Finding the biaxial strain in the (100) plane at which MgZnH4O4 (P2/m) reaches a target minimum direct gap

Calculations with revPBE+D3(BJ) in Quantum ESPRESSO are used to find the biaxial strain in the (100) plane at which the minimum direct gap of MgZnH4O4 (P2/m) equals 3.318 eV to within 0.010 eV. Prior to the calculations reported here, each structure was relaxed with PBE+D3(BJ). Within this work, runs are possible at -2.4, -1.2, 0, +1.2 and +2.4 % and at no other settings.

A first run is made at 0 % and gives 3.426 eV. The value is too high. Which way to move is not yet known from one run, so -2.4 % is tried next and gives 3.553 eV. The last two runs, joined by a straight line, place the target at about +2.0 %. At +2.4 %, the nearest setting to that, the result is 3.282 eV. Drawing a straight line through the last two results puts the target at about +1.8 %, so the next run is at +1.2 %, the nearest setting available. It gives 3.356 eV. The search ends without a match. Between +1.2 % and +2.4 %, which are neighbours among the available settings, the result passes the target of 3.318 eV, yet both values stay outside the tolerance. Of the two, +2.4 % comes closest, at 3.282 eV, and linear interpolation places the target near +1.8 %.